This section describes a search among 12 crystals that contain aluminium for a mean nearest-neighbour distance of 1.9445 Å, with a tolerance of 0.0300 Å. Calculations are performed with PET-OMat-S+D3(BJ) in UPET, one candidate at a time.

For all candidates, the mean atomic mass is available in advance, as listed below.

```
candidate	structure	mean atomic mass (u)
AlGa3S6	Cm	42.85
AlGa2BAs4	Pm	59.62
Al3InP4	Amm2	39.96
ScAlInN3	P2_1	38.13
SrAlInS4	Ama2	51.09
Al4C3	R-3m	20.57
AlTe	C2/m	77.29
Sc2Al2GaSb5	Cm	82.24
Al7GaP4N4	Pm	27.41
Al6GaP7	I-4m2	32.03
HfAl2PbO6	P4/mmm	53.56
ScAlN2	Cm	24.99
```

Candidates are selected using a trend found in earlier results for crystals that contain aluminium: those with a higher mean atomic mass mostly have a larger mean nearest-neighbour distance.

The calculation of Sc2Al2GaSb5 is carried out first and gives 2.6935 Å.

This result is above the target, so a crystal with a lower mean atomic mass is taken next: ScAlN2, whose mean atomic mass is 24.99 u. It gives 2.0772 Å.

A lower mean atomic mass is sought in the next candidate because the last result lies above the target. This leads to Al4C3, with 20.57 u, which gives 1.9586 Å.

The search ends here, since this crystal reaches the target of 1.9445 Å within the tolerance after three runs.